The aim is to find the biaxial strain in the (100) plane at which AlAgTe2 (I-42d) has a minimum direct gap of 1.95 eV, to within 0.01 eV. The runs use HSE06 in VASP. Only the settings -3, -1.5, 0, +1.5 and +3 % are available, so the search is limited to these values.

The first run, at 0 %, gives 2.07 eV.

Too high so far. To learn which way to move, we add a run at −1.5 %, which gives 2.11 eV.

Following a straight line through the two latest results, the target should lie near +4.5 %. The run at +3 %, the nearest setting, gives 1.95 eV.

This is within the tolerance, so the search ends here.